Selecting from crystals that contain fluorine by effective electron mass

Given 8 crystals that contain fluorine, we look for one whose effective electron mass equals 0.62 mₑ within 0.01 mₑ, calculating candidates one by one with r2SCAN+rVV10 in VASP 6.6.1. These calculations start from structures relaxed with r2SCAN+D3(BJ). From earlier calculations, the candidates have the following band gap:

```
candidate  structure  band gap (eV)
CF4             C2/c           10.3
SiF4            C2/c            8.8
GeF4            C2/c            6.4
SnF4            C2/c            3.5
PbF4          I4/mmm            2.5
K2CdBr2F2     P4/mmm            3.5
K2CdCl2F2     P4/mmm            4.0
K2CdI2F2      P4/mmm            3.0
```

In earlier results for crystals that contain fluorine, crystals with a larger band gap mostly have a larger effective electron mass. This rule, which applies to crystals that contain fluorine, directs the search.

1. Start with CF4. The result is 0.67 mₑ.
2. The result exceeds the target. We therefore choose SiF4, whose band gap is smaller (8.8 eV), and obtain 0.62 mₑ.

This crystal is the one sought, and the search ends.